For C (diamond), the shear strain between [110] and [001] is changed until the mean nearest-neighbour distance comes to 1.541 Å, within 0.001 Å. Method: SCC-DFTB. Program: DFTB+. Runs are available only at 0, +1.8, +3.6 and +5.4 %.

The first run is at +3.6 %. It gives 1.521 Å.

That is too low. One run does not show which way to go. A second run is made at +1.8 %. It gives 1.531 Å.

The last two runs, joined by a straight line, point to about 0.0 %. The closest available setting is 0 %, which gives 1.540 Å.

That is close enough to 1.541 Å. Search done after three runs.

Runs, in the order made:

<table>
<tr><th>strain (%)</th><th>mean nearest-neighbour distance (Å)</th></tr>
<tr><td>3.6</td><td>1.521</td></tr>
<tr><td>1.8</td><td>1.531</td></tr>
<tr><td>0</td><td>1.540</td></tr>
</table>